For WSiC2 (I-42d), the biaxial strain in the (001) plane is varied until the mean nearest-neighbour distance comes to 1.939 Å, within 0.001 Å. The calculations use PBEsol in the unnamed code. The choice of setting is restricted to -2, -1, 0, +1 and +2 %.

At -1 %, the result is 1.921 Å. Value too low. The correction follows from the fact that stretching a crystal usually moves its atoms apart, so +1 % is run next and gives 1.933 Å. A linear estimate from the last two runs puts the target near +2.0 %. The next run is at +2 %, the closest setting available, and gives 1.939 Å. That meets the target of 1.939 Å. Search complete.